The goal is to find the share of Si replaced by Ge that brings the lattice parameter a of ZrTiSi2 (Pmn2_1) to 3.7154 Å, with a tolerance of 0.0010 Å. Each run is a PET-OMAD-S calculation in UPET 0.3.1. The available runs cover 0, 6.25, 12.5 and 25 %, and no other settings.

The first run, at 6.25 %, gives 3.6998 Å.

We are below the target. To find out which direction helps, we run at 0 % as well, which gives 3.6933 Å.

The linear estimate from the last two runs is about 21.2 %. Of the available settings, 25 % is nearest. It gives 3.7157 Å.

This is within the tolerance, so the search ends here.